We are looking for a crystal among 16 crystals of three elements with a longitudinal speed of sound of 4.7 km/s, give or take 0.2 km/s. Each candidate is calculated in turn with MACE-MPA-0 in MACE. From previous calculations, we already know the volume per atom of every candidate. They are listed below.

```
candidate     structure  volume per atom (Å³)
TiCrCo4           F-43m                  12.2
TaNbW4             Cmme                  16.7
ThCr2Ge2         I4/mmm                  18.3
MnCoPd             P3m1                  13.5
ScAlO3           P4/mbm                   9.6
Ni2AgAu            Pmm2                  14.7
InCuPt     half-Heusler                  18.2
Ga6PN5             P31m                  13.0
NbW3Si8            Cmmm                  13.7
LaTaTe4          Cmc2_1                  32.3
KAl9Co2          P6/mmm                  17.9
La5YO9             P3m1                  16.1
NbPdSi            P-62m                  15.0
ThHf2O6            C2/m                  14.9
Co3Rh2Ru           P3m1                  12.7
TiAl2Ni         Heusler                  13.8
```

In earlier results for crystals of three elements, the crystals with a lower longitudinal speed of sound were mostly the ones with a larger volume per atom, so we use the volume per atom to guide the search.

The first candidate, ThCr2Ge2, gives 4.0 km/s. Too low, so the next candidate should have a smaller volume per atom. We take La5YO9 (16.1 Å³) and get 4.8 km/s. This crystal meets the target of 4.7 km/s within the tolerance, and the search ends.